Which biaxial strain in the plane normal to [001] gives Ga2O3 (corundum) a volume per atom of 9.34 Å³, to within 0.02 Å³? We find out by calculating with LDA in the unnamed plane-wave code. We can only run calculations at -3, -2.25, -1.5, -0.75 and 0 %, so those are the settings we have to work with.

We start at 0 % and get 9.41 Å³. Right now we are too high. Here the physics helps: stretching a crystal usually gives it more volume. That points us to −0.75 %, which gives 9.33 Å³.

That falls inside the tolerance around the target, and we are done after two runs. If we interpolate between the runs, we hit exactly 9.34 Å³ at about −0.656 %.